Biaxial strain in the (0001) plane as a control parameter for the mean nearest-neighbour distance of Ba2LaTaO6 (R-3)

For Ba2LaTaO6 (R-3), the biaxial strain in the (0001) plane required to bring the mean nearest-neighbour distance to 2.22 Å, within 0.01 Å, was established by a series of PET-OMAD-S calculations with UPET. No runs are possible at settings other than 0, +1.5, +3 and +4.5 %.

A value of 2.17 Å resulted from the initial run at 0 %. The value obtained so far was too low. Since stretching a crystal usually moves its atoms apart, the search moved to +1.5 %, which gave 2.19 Å. Since the previous change was insufficient though correct in direction, the next run was made further on, at +3 %, yielding 2.20 Å. The direction of the last step was correct, but a larger change was needed. At +4.5 %, a value of 2.22 Å was found. Agreement within the tolerance was thereby reached after four runs, and the search was ended.